**Determination of the pressure at which NaLiTa2Ge2O10 (C2) attains a specified minimum direct gap**

This entry documents a search for the pressure at which NaLiTa2Ge2O10 (C2) attains a minimum direct gap of 3.54 eV (tolerance 0.01 eV), using PBEsol in VASP. Calculations are available only at the following settings: 0, 2, 4 and 8 GPa.

The search begins at 0 GPa, where the result is 3.39 eV. A value that is too low at the outermost setting leaves only one direction open. This was the outcome of the first run, and the search continued with 4 GPa, which gave 3.47 eV. On a straight line through the last two results, the target lies at approximately 7.5 GPa. At 8 GPa, the closest available setting, the value is 3.53 eV. As the result falls within the tolerance, the search is complete.